This search seeks the shear strain between [010] and [100] at which the mean nearest-neighbour distance of TiVSi2Ge2 (C2) equals 2.528 Å within 0.001 Å, computed with PET-MAD-S 1.6 in UPET. The accessible settings are restricted to 0, +1.2, +2.4 and +3.6 %.

The first run, at 0 %, gives 2.537 Å. The opening run at an extreme setting came out too high, which leaves settings on one side only. At +2.4 %, the value is 2.531 Å.

A linear estimate from the last two runs points to about +3.6 %. We run the nearest setting, +3.6 %, and obtain 2.528 Å. The result lies within tolerance, so the search stops after three runs.